### A search among crystals that contain oxygen for a given effective electron mass

Which of 12 crystals that contain oxygen reaches an effective electron mass of 0.26 mₑ within 0.03 mₑ? We answer this by calculating each candidate in turn with PBE in SIESTA.

Previous calculations supply the band gap for each candidate, listed here.

| candidate | band gap (eV) |
|---|---|
| Zn2SiO4 (I-42d) | 2.8 |
| ZrHf2TiO8 (P2) | 3.0 |
| BaCdSeO (Pm) | 0.4 |
| LaLu5Al2O12 (Cm) | 3.9 |
| Sc2O3 (R-3c) | 4.1 |
| LaSbO4 (Cmc2_1) | 1.6 |
| BaZrHfPbO6 (Pmm2) | 3.4 |
| ZrHf2SiO8 (P-4m2) | 1.7 |
| MgMnSO (Cm) | 1.1 |
| GeSnO2 (Imma) | 0.8 |
| MgZn2CdO4 (Pm) | 0.9 |
| Na2TaNbO6 (P4/m) | 1.8 |

Among crystals that contain oxygen, a larger band gap mostly goes with a larger effective electron mass, according to earlier results. The search uses this to pick the next candidate.

For Zn2SiO4, the first candidate, we obtain an effective electron mass of 0.32 mₑ. Since the value lies above the target, we choose a smaller band gap and calculate Na2TaNbO6 (1.8 eV), which gives 0.42 mₑ. Na2TaNbO6 breaks the rule of thumb, since its result moves away from the target. Other factors besides the band gap matter, so the search continues. Since the value lies above the target, we choose a smaller band gap and calculate MgMnSO (1.1 eV), which gives 0.29 mₑ. With this result the search finds its crystal and stops after three runs.